I want to find which of 16 crystals of space group Fm-3m has a density of 3.008 g/cm³, within 0.300 g/cm³. I calculate the density for one candidate at a time with SevenNet-l3i5 in SevenNet. The table below gives the mean atomic mass of each candidate, which I already had.

| candidate | mean atomic mass (u) |
|---|---|
| Rb2HgMoF6 | 58.15 |
| TaRuPb2O6 | 79.24 |
| Ce2ZrCoO6 | 52.64 |
| Li3Sb | 35.65 |
| KNa2AlF6 | 22.60 |
| AgPb3 | 182.37 |
| Na6Se2ClO8F | 26.57 |
| La2TiVS6 | 56.90 |
| CaTi2SnO6 | 35.05 |
| K3Sb | 59.76 |
| La2TiGaS6 | 58.78 |
| Sr2CoH6 | 26.69 |
| Rb3SbBr6 | 85.76 |
| MnFePd6 | 93.66 |
| Ca2HfSnO6 | 47.34 |
| CaLaRu2O6 | 47.71 |

From what I have seen before for crystals of space group Fm-3m, the mean atomic mass and the density tend to rise together. I pick candidates on that basis.

1. I started with TaRuPb2O6 and got 9.959 g/cm³.
2. That is too high, so next is a crystal with a lower mean atomic mass: KNa2AlF6, at 22.60 u. It gives 2.399 g/cm³.
3. Linear estimate: mean atomic mass about 27.16 u. Nearest remaining: Sr2CoH6, 26.69 u. Result: 3.827 g/cm³.
4. To bring the value down I chose Na6Se2ClO8F, whose mean atomic mass of 26.57 u is lower. Its result is 2.746 g/cm³.

This is within tolerance, so the search ends here after four runs.